# Identifying a crystal with the required density among crystals of space group Pmmm that contain phosphorus

The aim is to identify which of 16 crystals of space group Pmmm that contain phosphorus has a density of 5.2 g/cm³, within 0.2 g/cm³. The density is calculated for one candidate at a time, using PBEsol in VASP.

Each candidate is listed below together with its mean atomic mass, which is already known.

\begin{tabular}{lr}
\hline
candidate & mean atomic mass (u) \\
\hline
Na3In3P2 & 59.42 \\
Y2PICl2 & 67.76 \\
LiYZnP2 & 44.63 \\
Na3Cu3P2 & 40.19 \\
CaZn2BiP & 82.16 \\
CsKCa2P2 & 52.35 \\
Y2PBrCl2 & 59.93 \\
LiLaSnP2 & 65.30 \\
K3Ag3P2 & 62.86 \\
LiLaCdP2 & 64.04 \\
Na3Ag3P2 & 56.82 \\
Na3Li3P2 & 18.97 \\
Y2PCl2F & 49.78 \\
LiYAgP2 & 53.13 \\
Nb4P3C & 59.57 \\
LiYAuP2 & 70.95 \\
\hline
\end{tabular}

Previous calculations on crystals of space group Pmmm that contain phosphorus show a tendency for the density to be higher when the mean atomic mass is higher. This tendency informs the choice of the next candidate.

1. For LiYZnP2, the first crystal considered, the calculation gives 4.6 g/cm³.
2. This is too low, so a crystal with a higher mean atomic mass is chosen next: Y2PCl2F, with a mean atomic mass of 49.78 u. It gives 3.4 g/cm³.
3. For Y2PCl2F, the value departs from the target rather than approaching it. This indicates that other factors besides the mean atomic mass play a role. The search goes on. Since the result falls short of the target, the next candidate should have a higher mean atomic mass. LiLaSnP2, at 65.30 u, is selected and yields 5.3 g/cm³.

This crystal is therefore the one sought, and the search ends after three runs.